Matching a wanted density of states near the Fermi level within films with (001) faces

Which of 10 films with (001) faces has a density of states near the Fermi level of 0.61 states/eV per atom, within 0.04 states/eV per atom? We calculate the density of states near the Fermi level for one candidate at a time with PBE in Quantum ESPRESSO. From earlier calculations, the mean nearest-neighbour distance of every candidate is already known:

| candidate | crystal structure | film | mean nearest-neighbour distance (Å) |
|---|---|---|---|
| HfP(001) | rock salt | 7.9 Å | 2.5324 |
| SiC(001) | rock salt | 8.1 Å | 2.0224 |
| VO2(001) | P4_2/mnm | 7.1 Å | 1.8316 |
| Co(001) | Fd-3m | 4.3 Å | 2.2880 |
| VB(001) | Cmcm | 7.4 Å | 1.9674 |
| MnSi(001) | P2_13 | 9.0 Å | 2.3331 |
| TiSi(001) | Pnma | 5.0 Å | 2.4718 |
| PtIrSi2(001) | P2_1/m | 12.2 Å | 2.4088 |
| Zr(001) | fcc | 6.8 Å | 3.1015 |
| Ge(001) | Pm-3m | 13.5 Å | 2.6686 |

The search draws on earlier results for films with (001) faces, which show that a larger mean nearest-neighbour distance mostly comes with a higher density of states near the Fermi level. A calculation on MnSi(001) opens the search and returns 0.55 states/eV per atom. This is too low, so the next candidate has a larger mean nearest-neighbour distance: PtIrSi2(001), at 2.4088 Å. It gives 0.31 states/eV per atom. Contrary to the rule of thumb, PtIrSi2(001) lands further from the target, which shows that the mean nearest-neighbour distance is not the only factor. We continue. To bring the result up toward the target, we choose a larger mean nearest-neighbour distance: HfP(001) with 2.5324 Å, giving 0.45 states/eV per atom. The last two results suggest, by a linear estimate, a mean nearest-neighbour distance of about 2.6737 Å, so the next candidate is Ge(001) (2.6686 Å). Its result is 0.63 states/eV per atom. With this result, the crystal matches the target, and the search finishes.